Target: an electron affinity of 1.136 eV ± 0.200 eV. Candidates: 11 sheets that contain oxygen. Method: PBE+D3(BJ), the unnamed code, one candidate per run.

The candidates and their band gap, as obtained in earlier calculations, are set out below.

\begin{tabular}{lrr}
\hline
candidate & form & band gap (eV) \\
\hline
WMoO4 & 5 layers & 0.8 \\
NiO2 & 3 layers & 1.0 \\
LaYI2O2 & 2 layers & 3.5 \\
NbI2O & 2 layers & 0.8 \\
ZnSn2O3 & single layer & 2.3 \\
SnO & 3 layers & 0.5 \\
ZnH2O2 & 2 layers & 2.3 \\
HgSO4 & single layer & 2.3 \\
LiHO & 4 layers & 3.9 \\
Au2SO4 & 2 layers & 1.4 \\
LuBiS2O & single layer & 0.8 \\
\hline
\end{tabular}

Earlier work on sheets that contain oxygen shows that a larger band gap is mostly found together with a smaller electron affinity, and this is used to direct the search. ZnSn2O3 is calculated first, giving an electron affinity of 2.879 eV. Since the value lies above the target, LaYI2O2 is chosen for its larger band gap of 3.5 eV. Its result is 2.800 eV. Above target. Next: LiHO, larger band gap (3.9 eV). Result: 1.042 eV. The result matches the target of 1.136 eV, so this crystal is the one looked for, found after three runs.